It was to be found at which biaxial strain in the (0001) plane the minimum direct gap of Al2GeSnO6 (R3) comes to 2.00 eV, within 0.03 eV. For this, calculations were run with PBEsol in Quantum ESPRESSO. Only -1.2, 0, +1.2 and +2.4 % are available as settings for these runs.

A value of 1.93 eV was obtained from the first run, at 0 %. Too low a value was obtained, and one run does not show which way to go. A second run at -1.2 % gave 2.08 eV. The target of 2.00 eV could not be met within the tolerance. It falls between the results for -1.2 % and 0 %, two neighbouring settings, and of these 0 % is closer, with 1.93 eV. Interpolating linearly between the two results places the target at about -0.6 %.